# The strain along [0001] under uniaxial stress that gives CrAgS2 (R3m) a chosen mean nearest-neighbour distance

This entry records a search for the strain along [0001] under uniaxial stress at which CrAgS2 (R3m) attains a mean nearest-neighbour distance of 2.4138 Å to within 0.0006 Å, using PBE in CP2K. Calculations for this entry are available only at -2, -1, 0, +1 and +2 %.

The search begins at 0 %, where the result is 2.4156 Å.

The value so far is too high, and since stretching a crystal usually moves its atoms apart, the next setting to try is −1 %, which gives 2.4125 Å.

The search ends without a setting inside the tolerance. The target of 2.4138 Å lies between the results for −1 % and 0 %, which are neighbours among the available settings, but both miss it. The closest is −1 %, with 2.4125 Å. Interpolating linearly between them places the target at roughly −0.6 %.